### A screen of crystals that contain zinc by longitudinal speed of sound

The question here is which of 9 crystals that contain zinc reaches a longitudinal speed of sound of 3.509 km/s, within 0.100 km/s. Candidates are calculated one after the other with LDA, using GPAW.

Below, the candidates are listed with their mean atomic mass, which did not need to be calculated for the search.

```
candidate	mean atomic mass (u)
ZnTe (rock salt)	96.49
LuZnSn (half-Heusler)	119.69
ZnHgSeS (P3m1)	94.25
ScZn (CsCl type)	55.17
MgZnO2 (P-4m2)	30.42
Na4Mg3ZnAs4 (I-42m)	44.16
MgZnSn (half-Heusler)	69.46
ZnHgSe2 (P3m1)	105.98
ZnO (zinc blende)	40.69
```

Among crystals that contain zinc, earlier results suggest that the longitudinal speed of sound mostly falls as the mean atomic mass rises. The search uses this to choose the next candidate.

For the first candidate, ZnHgSeS, the calculation gives 3.699 km/s.

The last result is too high, so a crystal with a higher mean atomic mass is next: ZnTe, whose mean atomic mass is 96.49 u. It gives 3.885 km/s.

Against the rule of thumb, the result moved away from the target with ZnTe. The mean atomic mass does not account for everything, so the search goes on. To bring the result down, the search picks a crystal with a higher mean atomic mass: ZnHgSe2 (105.98 u). It gives 3.516 km/s.

This crystal fits the search, and no further candidates are needed.